Which of 11 crystals of space group P-43m that contain germanium has a Debye temperature of 269 K, within 10 K? The Debye temperature is calculated for one candidate at a time, with PET-OMat-S in UPET 0.3.1. The table lists the known mean atomic mass of each candidate:

```
candidate    mean atomic mass (u)
Si7Ge                        33.7
Zr3HfPt4Ge4                 126.9
Nb4Co4SiGe3                  71.1
Si4GeSn3                     67.6
Ti4Pd3PtGe4                  83.0
Si3Ge5                       55.9
Mn8Co4Si3Ge                  52.0
Ge3C5                        34.7
SiGe4Sn3                     84.3
ZrHf3Pt4Ge4                 141.5
Sc4Au4GeSn3                 116.4
```

Among crystals of space group P-43m that contain germanium, a higher mean atomic mass mostly goes with a lower Debye temperature. Earlier results show this. We use it to pick the next candidate.

The search begins with Ti4Pd3PtGe4. It gives 342 K. Above target, so the search turns to a higher mean atomic mass. SiGe4Sn3 has 84.3 u and gives 268 K. This is within the tolerance. It is the crystal we were looking for.